Using SevenNet-0+D3(BJ) in SevenNet 0.13.0, we searched for the biaxial strain in the (0001) plane that brings the density of MgZn6O7 (R3m) to 5.171 g/cm³, with a tolerance of 0.008 g/cm³. The set of settings we were able to run comprises 0, +1, +2 and +3 % and nothing else.

Our starting point was +2 %, where the calculation gave 5.057 g/cm³. Since stretching a crystal usually lowers its density, and the value found so far was too low, the search shifted to +1 %, where the result was 5.114 g/cm³. The last two runs, joined by a straight line, point to about 0.0 %. At 0 %, the nearest setting we could use, the calculation gave 5.172 g/cm³. That is close enough to the target of 5.171 g/cm³, and no further runs were needed.